The task was to find the isotropic strain at which the shortest interatomic distance of Y (hcp) reached 3.756 Å, within 0.005 Å. This was answered with calculations using r2SCAN in the unnamed code. Runs could be carried out only at -5.91, -1.4, 0, +4.95 and +5.32 %.

The first run, at 0 %, gave 3.555 Å. The next setting followed from physics: stretching the lattice lengthens the bonds. As the value was too low, we ran +5.32 %, which gave 3.753 Å. This met the requirement, and no further runs were made.